We look for a crystal among 8 crystals of space group P-62m that contain arsenic with an elastic constant C13 of 139.74 GPa, to within 5.00 GPa. Each run covers one candidate, with PET-OMat-S in UPET.

The formation energy of each candidate is known from earlier calculations:

```
candidate   formation energy (eV/atom)
Ba2NaLiAs2                     −0.8906
Mn3Co3AsP2                     −0.4917
V3As2Se3                       −0.2284
Co2NiIrAs2                     −0.0430
Co2NiPtAs2                     −0.0583
Li6CoAs2                       −0.2542
CoRhAs                         −0.1456
Mn3Ni3AsP2                     −0.4423
```

The choice is guided by earlier results for crystals of space group P-62m that contain arsenic: there, a higher formation energy mostly means a higher elastic constant C13.

Run 1, Co2NiIrAs2: 145.58 GPa. Too high. We move to a lower formation energy and take CoRhAs (−0.1456 eV/atom), which gives 118.11 GPa. A straight line through the last two results meets the target at a formation energy of about −0.0648 eV/atom, so we calculate Co2NiPtAs2, the nearest remaining at −0.0583 eV/atom, and get 138.91 GPa. This crystal is therefore the one looked for. Search complete after three runs.